Using VASP 6.6.1 with PBE, we look for the share of N replaced by C at which the mean nearest-neighbour distance of HfN (rock salt) comes to 2.324 Å, to within 0.003 Å. Sampling is restricted to 0, 25, 50, 75 and 100 %, with nothing in between.

A first calculation at 75 % returns 2.310 Å. With the value below target and no direction yet known, a run at 50 % follows and yields 2.293 Å.

By a linear estimate, the target lies at about 96 %. Running at the nearest setting, 100 %, yields 2.323 Å. The target of 2.324 Å is met within the tolerance, and the search is complete after three runs.

Each run named in the text is listed here, earliest first.

```
share replaced (%)  mean nearest-neighbour distance (Å)
75                                                2.310
50                                                2.293
100                                               2.323
```